# Searching crystals of space group I4/mmm for a crystal with a wanted minimum direct gap

Which of 12 crystals of space group I4/mmm has a minimum direct gap of 3.45 eV, within 0.20 eV? We calculate the minimum direct gap one candidate at a time with HSE06 in VASP. We used structures previously relaxed at the PBEsol level.

For all candidates, the mean atomic mass is known in advance:

| candidate | mean atomic mass (u) |
|---|---|
| Cs2SnBr4Cl2 | 86.1 |
| Pb3TeSe2 | 151.2 |
| Pb5Te4S | 157.8 |
| K6SeS2 | 42.0 |
| Ca4P2O | 34.0 |
| Li3AsO4 | 20.0 |
| SnPb4S5 | 110.8 |
| Li3SbO4 | 25.8 |
| Li3PO4 | 14.5 |
| BaCu2S2 | 65.7 |
| Y2SeO2 | 57.8 |
| Ba2HfO4 | 73.9 |

We are guided by a trend from earlier results for crystals of space group I4/mmm: a higher mean atomic mass mostly comes with a smaller minimum direct gap.

We start with Li3SbO4, which gives 3.91 eV. To bring the value down, the search moves to a higher mean atomic mass and takes K6SeS2 (42.0 u), which gives 3.25 eV. This is the crystal we were after, which completes the search.